Finding the biaxial strain in the (001) plane that gives a target density for Al2Ni9Pd (P4/mmm)

The aim is the biaxial strain in the (001) plane at which Al2Ni9Pd (P4/mmm) has a density of 8.23 g/cm³ (tolerance 0.01 g/cm³). Runs were done with PBE in VASP. The setting can only take the values -3, -2, -1 and 0 %.

A first run at −1 % yields 8.30 g/cm³. The value so far is too high. Since stretching a crystal usually lowers its density, the next setting to try is 0 %, which gives 8.23 g/cm³. That is within the tolerance of the target, so the search stops here after two runs.